The question here is which of 12 crystals of space group C2/m reaches a shear modulus of 131 GPa, give or take 5 GPa. We calculated the shear modulus one candidate at a time, using PET-OMat-S in UPET.

Earlier calculations give us the volume per atom of each candidate, listed in the following table.

| candidate | volume per atom (Å³) |
|---|---|
| Al5Co2Pt3 | 13.56 |
| Ga2Pt3Sb2 | 20.45 |
| YAl4N5 | 9.93 |
| Sc5Al2N7 | 10.73 |
| GeSn | 23.87 |
| Sr2CaMgCu4Sb4 | 23.78 |
| Ti5Nb2N7 | 10.03 |
| Ag3Mo5 | 16.41 |
| Au2As3 | 23.11 |
| Ta2W2Mo3 | 16.50 |
| Ta2MnSnO8 | 15.10 |
| Ti7C2N5 | 9.78 |

For crystals of space group C2/m, a larger volume per atom usually goes along with a lower shear modulus, based on earlier results. This helped us choose the next candidate.

For Au2As3, our first candidate, we get a shear modulus of 18 GPa. This is lower than we want, so we went to Al5Co2Pt3, whose volume per atom of 13.56 Å³ is smaller. We get 58 GPa. This is too low, so next we tried a crystal with a smaller volume per atom: Ti7C2N5, whose volume per atom is 9.78 Å³. It gives 177 GPa. A straight line through the last two results puts the target at a volume per atom of about 11.24 Å³. Of the candidates left, Sc5Al2N7 comes nearest (10.73 Å³), and it gives 144 GPa. That is where we had to stop. Our results and the search rule point to a volume per atom somewhere between 10.73 Å³ and 13.56 Å³, and none of the candidates left on the list sits in that range. Sc5Al2N7 came closest, with 144 GPa.